Search for a target elastic constant C33 among crystals that contain lithium

Which of 13 crystals that contain lithium has an elastic constant C33 of 119.3 GPa, within 7.0 GPa? The elastic constant C33 is calculated with PBE in the unnamed plane-wave code, one candidate at a time. The following table gives each candidate with its formation energy, taken from earlier calculations.

| candidate | structure | formation energy (eV/atom) |
|---|---|---|
| LiBiTe2 | R-3m | -0.52 |
| LiSbS3 | R3c | -0.36 |
| Sr3LiTaO6 | R-3c | -2.82 |
| LiInAg6O4 | R-3m | -0.34 |
| NaLiSc2Te4 | P4/mmm | -1.03 |
| LiNbO3 | R3c | -2.57 |
| Sr3LiSbO6 | R-3c | -2.37 |
| Li4CuAgSb2 | R3m | -0.44 |
| Na4LiH5 | I4/mmm | -0.21 |
| LiHgC12 | P6/mmm | -0.12 |
| LiBiO3 | R-3 | -1.18 |
| Li6BiAs | P4/mmm | -0.60 |
| Li2NbSbO6 | R-3 | -2.08 |

For crystals that contain lithium, earlier results indicate that the elastic constant C33 is mostly lower where the formation energy is higher. The choice of candidates follows this.

Starting with LiBiTe2, the result is 44.8 GPa. Below the target, the search moves to a lower formation energy and takes NaLiSc2Te4 (-1.03 eV/atom). This gives 122.9 GPa. With a result inside the tolerance, this is the crystal sought, found after two runs.